We searched for the biaxial strain in the (0001) plane at which AlN (wurtzite) had a mean nearest-neighbour distance of 1.876 Å, allowing a deviation of 0.001 Å. All runs used PBEsol in Quantum ESPRESSO 7.5. We restricted ourselves to -2.25, -1.5, -0.75 and 0 %, because no calculations could be carried out at any other setting.

The first run, at 0 %, gave 1.893 Å.

At this point the value was too high. We knew that stretching a crystal usually moves its atoms apart, so we chose −1.5 % as the next setting, on the side that this pointed to. It gave 1.876 Å. This met the target of 1.876 Å within the tolerance, so we stopped.